Goal: find, among 12 crystals that contain bismuth, a crystal with a band gap of 3.9 eV, within 0.1 eV. We run PBE0@PBE in GPAW on one candidate at a time. For the structures, we started from ones relaxed with PBE.

The table below gives the mean atomic mass for all candidates, known in advance.

```
candidate,structure,mean atomic mass (u)
KBiS2,R-3m,78.0
Bi3AsO7,P-1,74.0
RbLi6BiO6,R-3m,30.9
K2BiSbO6,R3,50.5
TaPb2BiO6,Amm2,90.0
Ge2BiSbTe5,Cm,123.8
LiBiO2,R-3m,62.0
NaBiSeS,Pmn2_1,85.8
NbBiO4,Cmmm,61.0
LaAl2BiO6,I-42m,49.8
NaZr2BiO6,Fm-3m,51.0
Na2Bi2TeS3,Cm,86.0
```

Earlier results for crystals that contain bismuth show that those with a higher mean atomic mass mostly have a smaller band gap. We can use that to guide the choice. The first candidate is TaPb2BiO6, which gives 3.4 eV. Too low. Next is Bi3AsO7, whose mean atomic mass is lower at 74.0 u, and it gives 3.9 eV. This crystal fits, and the search ends after two runs.